The goal is a band gap of 1.550 eV, within 0.020 eV, for GaInSeS (R3m). The setting to adjust is the strain along [11-20] under uniaxial stress, and each run uses r2SCAN+D3(BJ) in GPAW. You may choose from -3, -1.5, 0, +1.5 and +3 %, and no other settings are possible.

Starting at +3 %, the result is 1.056 eV.

Since the starting setting was an extreme one and its result came out too low, the search can only move in one direction. Trying +1.5 % gives 1.189 eV.

From a linear estimate based on the last two runs, the target lies near −2.6 %. The closest setting we can use is −3 %, giving 1.551 eV.

This result lies within the tolerance, and the search ends here.